Here is how I searched 11 crystals of space group Pm-3m for a Debye temperature of 508.99 K, within 20.00 K. The runs used PBEsol in VASP 6.6.1, one candidate at a time.

The mean atomic mass is already known for every candidate. Here it is:

```
candidate	mean atomic mass (u)
Ba3CdO4	74
La4AsN3	84
Zr3TiN4	47
K3NaBr4	57
Y3SnC	79
Cr4CN3	33
Ti3NbH8	20
KAg3Br4	85
KNa3I4	77
ZnCu3O4	40
Ca4SeO3	36
```

Among crystals of space group Pm-3m, a higher mean atomic mass mostly goes with a lower Debye temperature. That guides the choice here. ZnCu3O4 came first, with a result of 418.35 K. That falls short. A crystal with a lower mean atomic mass should help, so I ran Cr4CN3, whose mean atomic mass is 33 u. It gave 742.04 K. A straight line through the two latest results hits the target at a mean atomic mass of about 38 u. The best match left is Ca4SeO3, at 36 u, and it gave 519.83 K. That matches 508.99 K within the tolerance. This is the one. It took three runs.